The aim is to find which of 10 crystals that contain magnesium has a band gap of 0.69 eV, to within 0.05 eV. The band gap is calculated with PBEsol in VASP, one candidate at a time.

The table below gives the formation energy of each candidate, taken from earlier calculations.

```
candidate           formation energy (eV/atom)
MgZnCd2Te2S2 (P1)                      -0.6533
MgZn2Be2O5 (Cm)                        -2.1811
Mg3SnTe2Se2 (Pmmm)                     -0.7976
MgMnTe2 (P-3m1)                        -0.3828
Mg2Cd3Ag3 (P-6m2)                      -0.1517
Mg4ZnSb (R-3m)                         -0.1474
Mg6BiAs3 (Cm)                          -0.4904
Mg3Ag2P2S (P4/mmm)                     -0.5076
Mg3Hg3SeS5 (P31m)                      -0.7744
Mg3ZnSe4 (P-6m2)                       -0.9987
```

Among crystals that contain magnesium, a higher formation energy has mostly gone with a smaller band gap in earlier results, and the choice of candidates is guided by this.

Beginning with MgMnTe2, the result is 0.00 eV. Too low, so the search moves to a lower formation energy. Mg3ZnSe4, at -0.9987 eV/atom, yields 0.71 eV. Being within the tolerance, this crystal satisfies the search, and no further candidates are examined.